Searching among point defects in crystals that contain zirconium for a given substitution energy

Which of 10 point defects in crystals that contain zirconium reaches a substitution energy of 4.507 eV, within 0.070 eV? To answer this, the substitution energy is calculated with PET-OMat-S in UPET 0.3.1, one candidate after another.

As a starting point, the table below collects the change in volume per atom of each candidate, as obtained in earlier calculations.

| candidate | crystal structure | defect | change in volume (%) |
|---|---|---|---|
| ZrCoNiSi2 | I-4m2 | Sc-doped, cell of 25 atoms | 0.2 |
| ZrN | rock salt | As-doped, cell of 32 atoms | 4.4 |
| Zr3HfCN3 | Pmmm | Ti-doped, cell of 32 atoms | -0.9 |
| Zr2AuIrSn2 | R3m | Ru-doped, cell of 24 atoms | 0.1 |
| Zr2InPd2Sb | I-42d | Ir-doped, cell of 24 atoms | 0.0 |
| ZrNbC2 | P4/mmm | Hf-doped, cell of 32 atoms | -0.2 |
| ZrTaC2 | P-3m1 | Hf-doped, cell of 36 atoms | -0.2 |
| ZrZn2 | cubic Laves | Ag-doped, cell of 24 atoms | 1.1 |
| ZrHfGe2S2 | P4mm | Br-doped, cell of 24 atoms | 1.6 |
| ZrTa2C3 | P-3m1 | B-doped, cell of 36 atoms | 0.5 |

For point defects in crystals that contain zirconium, earlier results indicate that a larger change in volume per atom mostly comes with a higher substitution energy. This relation is used to direct the search. The search begins with Ag-doped ZrZn2, whose substitution energy comes out as 0.651 eV. The result lies below the target, so the next candidate should have a larger change in volume per atom. This is As-doped ZrN, whose change in volume per atom is 4.4 %, and it yields 4.509 eV. This is accordingly the crystal that the search set out to find.